### Finding among crystals that contain phosphorus a crystal with a given minimum direct gap

Among 16 crystals that contain phosphorus, the workflow searches for one with a minimum direct gap of 1.16 eV within 0.08 eV. The minimum direct gap is obtained from LDA calculations in FLEUR, one candidate at a time. Before these calculations, the structures had been relaxed with a different method, PBEsol.

The candidates are listed below together with their mean atomic mass, which does not need to be calculated.

```
candidate             mean atomic mass (u)
AlP (wurtzite)                          29
LuNiP (half-Heusler)                    88
Ga2InP3 (Cm)                            58
Al5InP6 (P3m1)                          36
LiZnPS4 (I-4)                           33
YGa7P8 (P3m1)                           52
AlGa2InP4 (Amm2)                        51
NaLi5P2 (P3m1)                          15
Ca2PH (P3m1)                            28
AlGa7P8 (P3m1)                          48
BPO4 (I-4)                              18
AlBPN (P3m1)                            21
BaLiP (P-6m2)                           58
Al2AsP (Pmn2_1)                         40
BaMg2P2 (P-3m1)                         50
BP (wurtzite)                           21
```

Among crystals that contain phosphorus, a higher mean atomic mass has mostly gone with a smaller minimum direct gap in earlier results. This trend guides the choice of candidates. Starting with Al5InP6, the calculated minimum direct gap is 1.89 eV. Because the value is too high, the search turns to AlGa7P8, which has a higher mean atomic mass (48 u). The calculation gives 1.27 eV. The last two results, joined by a straight line, meet the target at a mean atomic mass of about 50 u. Of the remaining crystals, BaMg2P2 (50 u) is closest. It gives 1.67 eV. The calculation for BaMg2P2 did not follow the rule of thumb and moved away from the target. This means the mean atomic mass does not account for everything, and further candidates are tried. To bring the value down, the next candidate should have a higher mean atomic mass. The choice is Ga2InP3, at 58 u, which gives 0.97 eV. Since the value is too low, a candidate with a lower mean atomic mass is chosen next. This is YGa7P8, whose mean atomic mass is 52 u, and its result is 1.00 eV. Because the value is too low, the search turns to AlGa2InP4, which has a lower mean atomic mass (51 u). The calculation gives 1.22 eV. This crystal is the one that was looked for, so the search ends here.